### Finding a target volume per atom among crystals that contain gallium

Using r2SCAN in VASP, the volume per atom was calculated for one candidate at a time, to find which of 10 crystals that contain gallium reaches 11.8 Å³, within 0.7 Å³.

The mean atomic mass of every candidate is already known and is listed below.

| candidate | structure | mean atomic mass (u) |
|---|---|---|
| Al3GaSb4 | Cc | 80 |
| AlGaIn2As4 | P-42m | 78 |
| GaAgSi | half-Heusler | 69 |
| CsGaO2 | Fd-3m | 59 |
| Al3Ga5C6 | Pm | 36 |
| AlGa6InSb6As2 | Imm2 | 90 |
| ZnGaN2 | P-4m2 | 41 |
| Al2GaIn5Sb5P3 | Pm | 87 |
| GaIn2SbAs2 | Imm2 | 95 |
| Ga2BSbP2 | I-4m2 | 56 |

For crystals that contain gallium, previous calculations suggest a simple rule: where the mean atomic mass is higher, the volume per atom is mostly larger. The next candidate is picked accordingly.

The search begins with GaIn2SbAs2, which gives 28.5 Å³.

The result lies above the target. We therefore moved to a lower mean atomic mass and tried ZnGaN2 (41 u), which gives 11.6 Å³.

This crystal is the one we were looking for, so the search stops here.